Picking a crystal by its band gap from crystals that contain germanium

Here we have 10 crystals that contain germanium, and we look for one with a band gap of 0.978 eV, within 0.050 eV. The band gap is calculated for one candidate at a time with PBE in the unnamed plane-wave code.

From earlier calculations we already know the mean nearest-neighbour distance of each candidate. Here they are:

<table>
<tr><th>candidate</th><th>structure</th><th>mean nearest-neighbour distance (Å)</th></tr>
<tr><td>SiGe3Sn4O16</td><td>Imm2</td><td>1.9210</td></tr>
<tr><td>Na2GeO3</td><td>Cmc2_1</td><td>1.9489</td></tr>
<tr><td>CuGeO2</td><td>P4/nmm</td><td>2.0408</td></tr>
<tr><td>Co4SiGe3</td><td>R3</td><td>2.3495</td></tr>
<tr><td>TiCoGe</td><td>P-62m</td><td>2.4682</td></tr>
<tr><td>Si8GeSn2C5</td><td>P3m1</td><td>2.0367</td></tr>
<tr><td>GeSnO4</td><td>P2_1/c</td><td>1.9348</td></tr>
<tr><td>Hf4GeSnN8</td><td>Pm</td><td>2.0116</td></tr>
<tr><td>Si5Ge3</td><td>P-43m</td><td>2.3958</td></tr>
<tr><td>Ge2Sn</td><td>C2/m</td><td>2.5579</td></tr>
</table>

Here is a helpful pattern from earlier results: among crystals that contain germanium, the band gap mostly falls as the mean nearest-neighbour distance rises. So we let the mean nearest-neighbour distance guide our choice.

We begin with Ge2Sn, and the result is 0.000 eV. Too low. So we look for a smaller mean nearest-neighbour distance and choose Co4SiGe3, at 2.3495 Å. Its result is 0.000 eV. That is too low, so next we try a crystal with a smaller mean nearest-neighbour distance: CuGeO2, whose mean nearest-neighbour distance is 2.0408 Å. It gives 0.000 eV. We are below the target, which points to a smaller mean nearest-neighbour distance. The next candidate is SiGe3Sn4O16, with a mean nearest-neighbour distance of 1.9210 Å, and it gives 0.987 eV. So this is the crystal we were looking for, and the search stops here after four runs.